The biaxial strain in the (100) plane at which CsP2H5O8 (P-1) has the wanted band gap

The question is which biaxial strain in the (100) plane gives CsP2H5O8 (P-1) a band gap of 8.847 eV, to within 0.005 eV. I answered it with G0W0@r2SCAN calculations in VASP 6.6.1. All structures had been relaxed with r2SCAN before these runs. Runs are only available at -1.5, 0, +1.5 and +3 %.

At 0 % the result is 8.946 eV.

Too high. With one point the direction is unclear, so a second run at +3 % gives 8.847 eV.

That is close enough, so the search stops after two runs.